Goal of this workflow: a density of 4.890 g/cm³ (within 0.006 g/cm³) for Ba3SrMo4O16 (P1), reached by adjusting the biaxial strain in the (010) plane. Each run is a PBEsol calculation in the unnamed code. Calculations are possible at -0.75, 0, +0.75 and +1.5 %, and at no other settings.

The first run, at +0.75 %, gives 4.931 g/cm³. The current result is too high. It is known that stretching a crystal usually lowers its density, so the search continues with +1.5 %. This gives 4.892 g/cm³. This meets the target within the tolerance. The search took two runs in total.